At which biaxial strain in the (001) plane does the volume per atom of MgSiN2 (I-42d) reach 10.86 Å³, within 0.01 Å³? We answer this with PBE calculations in VASP. Calculations are available only at 0, +0.75, +1.5 and +2.25 %.

The search begins at 0 %, with a result of 10.79 Å³. +1.5 % is chosen next because the value is too low and stretching a crystal usually gives it more volume. This run gives 10.86 Å³. The search is complete after two runs, since this value matches the target within the tolerance.